The aim is to find, among 15 crystals that contain bromine, a crystal with a formation energy of -0.965 eV/atom, accepted within 0.070 eV/atom. Each candidate is calculated separately with PET-MAD-S 1.6, using UPET.

The table below lists the mean nearest-neighbour distance of each candidate, taken from earlier calculations.

\begin{tabular}{lr}
\hline
candidate & mean nearest-neighbour distance (Å) \\
\hline
Rb2Li2AsBr (R3m) & 2.979 \\
Cs2CaZnBr6 (Fm-3m) & 2.899 \\
K2PdBr4 (P4/mmm) & 2.729 \\
TlPbBr3 (Pnma) & 3.099 \\
Cs2SnBr3Cl3 (R-3m) & 2.793 \\
Ge4P2IBr (Cm) & 2.642 \\
Cs2SI3Br3 (R3m) & 2.912 \\
Mg2AsBr (R3m) & 2.549 \\
Cs5RbBr6 (P2/m) & 3.693 \\
Li4AgBr5 (R-3m) & 2.756 \\
K2PtBr6 (Fm-3m) & 2.748 \\
LiCuHBr (P3m1) & 2.030 \\
Ru2PS2Br (P2\_1) & 2.280 \\
Ag2BrCl (R-3m) & 2.815 \\
Cs2BrF (R-3m) & 3.206 \\
\hline
\end{tabular}

In earlier results for crystals that contain bromine, the formation energy mostly falls as the mean nearest-neighbour distance rises, so that a larger mean nearest-neighbour distance goes with a lower formation energy. The candidates are chosen accordingly.

Starting with Cs2SnBr3Cl3, the calculated formation energy is -1.689 eV/atom. The result is below the target. The search therefore moves to a crystal with a smaller mean nearest-neighbour distance, Ru2PS2Br (2.280 Å), which gives -0.509 eV/atom. By a straight line through the two latest results, the target lies near a mean nearest-neighbour distance of 2.478 Å. So next is Mg2AsBr, at 2.549 Å: -0.953 eV/atom. That meets the target of -0.965 eV/atom within the tolerance, and the search stops after three runs.